We want the share of O replaced by S at which LiAgO (I4/mmm) has a Poisson's ratio of 0.4026. A tolerance of 0.0003 is allowed. The runs use PBE in the unnamed plane-wave code. Only 0, 25, 50 and 100 % can be used as settings.

The search begins at 50 %, where the value is 0.4034. This is too high. One run does not show which way to go. So a second run is made at 100 %. It gives 0.4066. The value moved away from the target. So we go the other way, to 25 %. This gives 0.4017. No setting meets the target. 25 % and 50 % are neighbours, and 0.4026 lies between their results. Neither result is within the tolerance. The closest is 50 %, with 0.4034. A straight line between the two results reaches 0.4026 at about 38 %.